Strain along [001] under uniaxial stress as a control on the mean nearest-neighbour distance of AlIn2SbAs2 (Imm2)

The task: find the strain along [001] under uniaxial stress at which AlIn2SbAs2 (Imm2) has a mean nearest-neighbour distance of 2.6191 Å, within 0.0005 Å. We calculate with PBE+D3 in GPAW 26.7.0. The answer has to come from a fixed set of settings, because runs are possible only at -2, -1, 0, +1 and +2 %.

A first calculation at -1 % gives 2.6113 Å. The value so far is too low. Since stretching a crystal usually moves its atoms apart, we move to +1 %, which gives 2.6161 Å. A linear estimate from the last two runs points to about +2.3 %. We run at +2 %, the closest setting we have, and get 2.6188 Å. The result matches 2.6191 Å within the tolerance, which ends the search.